Finding a suitable formation energy among crystals that contain aluminium

We ask which of 12 crystals that contain aluminium has a formation energy of -0.333 eV/atom, within 0.060 eV/atom. The formation energy is calculated with PBEsol in VASP, one candidate at a time.

For each candidate, the table below lists the mean nearest-neighbour distance obtained in earlier calculations.

```
candidate      structure  mean nearest-neighbour distance (Å)
AlGaIn2S6          P-6m2                               2.4292
Al4As3P            P-43m                               2.4151
Al4InBN6            P3m1                               1.8279
MnAl2FeSn2         P-4m2                               2.5729
Al2GaBiO6             R3                               1.9411
Al2In2BiSbAs2       Pmm2                               2.5979
Zr3Nb2Al             R32                               2.9956
Al4CuRu             I422                               2.5441
YSc2Al2N5            R3m                               2.1781
Rb2AlInSe4         I-42m                               2.6919
Sc2ZnAl           P4/mmm                               2.8660
AlIn4SbAs5P           Cm                               2.5543
```

Within crystals that contain aluminium, earlier results link a larger mean nearest-neighbour distance to a higher formation energy in most cases, which offers a guide for the search. We begin with AlIn4SbAs5P, for which the calculation gives -0.102 eV/atom. As the value is too high, the next candidate should have a smaller mean nearest-neighbour distance. For AlGaIn2S6, with 2.4292 Å, the calculation gives -0.637 eV/atom. A linear estimate from the last two results suggests a mean nearest-neighbour distance near 2.5003 Å. The closest remaining candidate is Al4CuRu, with 2.5441 Å, which yields -0.321 eV/atom. Since this result falls within the tolerance, this is the crystal that was sought, found after three runs.